# The band gap of crystals that contain aluminium: looking for a target value

Out of 9 crystals that contain aluminium, I looked for one with a band gap of 2.312 eV, within 0.200 eV. Each candidate was calculated in turn using PBEsol+D3 in GPAW 26.7.0. The geometries come from an earlier relaxation with r2SCAN.

The mean atomic mass of each candidate is already known and is listed in the table below.

| candidate | mean atomic mass (u) |
|---|---|
| AlGa3As3N (Pmm2) | 59.4 |
| AlIn2Si3C3N3 (P31m) | 34.9 |
| Al3InP4 (P-4m2) | 40.0 |
| AlAgSeS (I2_12_12_1) | 61.5 |
| Na2AlGaF8 (Amm2) | 24.6 |
| Al2SiO5 (Pnnm) | 20.3 |
| Be2AlCuS4 (I-42m) | 29.6 |
| Al3SbAs2 (C222) | 58.8 |
| AlP (zinc blende) | 29.0 |

The choice of candidates was guided by earlier results for crystals that contain aluminium, in which a higher mean atomic mass is mostly accompanied by a smaller band gap.

1. I began with AlAgSeS, which gives 1.432 eV.
2. The result falls short of the target, so Al3SbAs2 was chosen for its lower mean atomic mass (58.8 u). It gives 0.838 eV.
3. For Al3SbAs2 the value went the wrong way, which shows that the mean atomic mass does not decide everything. The search carries on from here. Since the result is too low, I moved to Al3InP4, whose mean atomic mass is lower at 40.0 u, and this gives 1.428 eV.
4. The value is below the target, so the next candidate has a lower mean atomic mass. This is AlIn2Si3C3N3 (34.9 u), which gives 2.257 eV.

This is within the tolerance, so this crystal is the one that was being looked for.